Calculations with MS2 in GPAW were run for Ga3InSe3S (P3m1) to find the biaxial strain in the (0001) plane giving a band gap of 0.676 eV, within 0.030 eV. The calculations started from crystal structures that had been relaxed with r2SCAN+D3(BJ). Calculations were possible only at -1, 0, +1 and +2 %, so the search was restricted to these settings.

We started at 0 %, which gave 1.085 eV.

This came out too high, but one run alone did not show the direction, so a second run followed at +1 %, giving 0.875 eV.

The last two runs, joined by a straight line, pointed to about +1.9 %. The next run was therefore made at +2 %, the nearest available setting, and gave 0.692 eV.

This was within the tolerance, and the search ended there.